Calculations with PBEsol in VASP were run one candidate at a time to find which of 8 crystals that contain cobalt had a formation energy of 0.482 eV/atom, within 0.060 eV/atom. For each candidate, the mean nearest-neighbour distance was available from previous calculations. These values are listed here.

| candidate | structure | mean nearest-neighbour distance (Å) |
|---|---|---|
| Li3NbCo2O6 | C2/m | 1.98 |
| Fe7Co5Ni2 | P2/m | 2.41 |
| CoW6Mo | P-6m2 | 2.71 |
| Al5CoCu3 | P2/m | 2.38 |
| CoCuSeO | R3m | 1.98 |
| Na3Co3GeO8 | P2/m | 1.99 |
| Fe2Co3Ni6Pt | Pm | 2.44 |
| ScAl8Co4 | I4/mmm | 2.51 |

Previous results for crystals that contain cobalt pointed to a higher formation energy in those with a larger mean nearest-neighbour distance, and this served as the guide for the search.

The first candidate was Na3Co3GeO8, whose formation energy came out at −1.523 eV/atom. Since the value was too low, the next candidate had a larger mean nearest-neighbour distance. This was CoW6Mo, with a mean nearest-neighbour distance of 2.71 Å, and it gave 0.447 eV/atom. With this result close enough to 0.482 eV/atom, the search among the crystals was complete.